This workflow searches for the strain along [100] under uniaxial stress that brings the density of VNi2 (Immm) to 8.45 g/cm³ (tolerance 0.01 g/cm³). Each run is an r2SCAN calculation in the unnamed plane-wave code. The permitted settings are fixed at -2, -1, 0, +1 and +2 %, and no other values can be requested.

At 0 %, the initial run yields 8.39 g/cm³. At this point the result is too low. It is known that stretching a crystal usually lowers its density, so the search moves to -1 %, obtaining 8.42 g/cm³. A straight line through the last two runs reaches the target at about -2.0 %. The nearest available setting is -2 %, which gives 8.46 g/cm³. This meets the target of 8.45 g/cm³ within the tolerance, which concludes the search.